Among 16 crystals of space group Amm2 that contain oxygen, which has a density of 6.085 g/cm³, within 0.100 g/cm³? We calculate the density for one candidate after another with PET-OMAD-S in UPET 0.3.1. The table lists the known mean atomic mass of every candidate.

```
candidate	mean atomic mass (u)
WMoTeO9	45.9
ReW3O12	58.1
BaSrTi2O6	41.7
Sr3ZrHfTiO9	48.3
ZrTeO5	42.7
KLaHf2O6	63.1
W3TeO12	54.4
SrHfO3	62.8
MoSiO5	29.1
TiSnO3	42.9
Ba2ZrTiO6	51.0
HfGeO3	59.8
Ba2HfTiO6	59.7
CaCdS2O8	28.7
WMoO5	51.4
WGeO5	48.1
```

For crystals of space group Amm2 that contain oxygen, earlier results indicate that the density is mostly higher where the mean atomic mass is higher. The choice of candidates follows this trend. A first calculation, for W3TeO12, yields a density of 6.456 g/cm³. This result is too high. A crystal with a lower mean atomic mass is tried next. That is Ba2ZrTiO6, with a mean atomic mass of 51.0 u. It gives 6.117 g/cm³. Since this agrees with the target 6.085 g/cm³, the crystal sought has been found.